For AlGaInSb3 (P3m1), the strain along [1-100] under uniaxial stress giving a mean nearest-neighbour distance of 2.6745 Å, with a tolerance of 0.0005 Å, was searched for. The calculations were carried out at the PBEsol level using Quantum ESPRESSO. For this search, computations are limited to the settings -2, -1, 0, +1 and +2 %.

Initially, 0 % was used, and 2.6807 Å was obtained.

A value that is too high has been obtained up to this point. Since stretching a crystal usually moves its atoms apart, the setting -2 % is selected next, and the result is 2.6742 Å.

The tolerance is met, and the search is concluded with two runs in total.

An exact value of 2.6745 Å would, by interpolation between the runs, correspond to about -1.91 %.